Among 13 crystals that contain tantalum, we look for a crystal whose density equals 18.15 g/cm³ within 0.30 g/cm³. Each candidate is calculated in turn with PBE in GPAW. The following table gives the mean atomic mass of each candidate, available before the search.

| candidate | mean atomic mass (u) |
|---|---|
| ZrTa2C3 (P-3m1) | 82 |
| Ta3NbC4 (Pm-3m) | 85 |
| HfTaN2 (P-6m2) | 97 |
| ScTaV4 (F-43m) | 72 |
| LaTaFe4Si4 (C2/m) | 66 |
| ZrTaGe2 (Immm) | 104 |
| HfTa2NbAl2Co6 (P3m1) | 87 |
| LuTaO4 (P-4m2) | 70 |
| Ta3NbIr4 (I4/mmm) | 176 |
| ScTaC2 (P6_3/mmc) | 62 |
| TiTaGe2 (Pmm2) | 94 |
| HfTaVC3 (P-3m1) | 74 |
| TaNbC2 (R3m) | 74 |

For crystals that contain tantalum, earlier results link a higher mean atomic mass to a higher density in most cases, which directs the search.

The search begins with ScTaC2, which yields 8.85 g/cm³. The value falls short of the target, and we choose Ta3NbIr4, whose mean atomic mass is higher at 176 u. It gives 18.14 g/cm³. This crystal meets the requirement, and no further candidates need checking.